The question to be answered is at which shear strain between [110] and [001] the mean nearest-neighbour distance of RhGe (CsCl type) reaches 2.57 Å, within 0.01 Å. It is answered by calculations with SCAN in VASP 6.6.1. It is assumed that runs are possible at 0, +2.25, +4.5 and +6.75 % and at no other settings.

The first run, at 0 %, gives 2.63 Å.

The first run is made at an extreme setting and yields a value that is too high. The remaining settings all lie on one side of it, so +4.5 % is chosen next. The result is 2.57 Å.

The required value, 2.57 Å, is reproduced within the tolerance, and the search is concluded.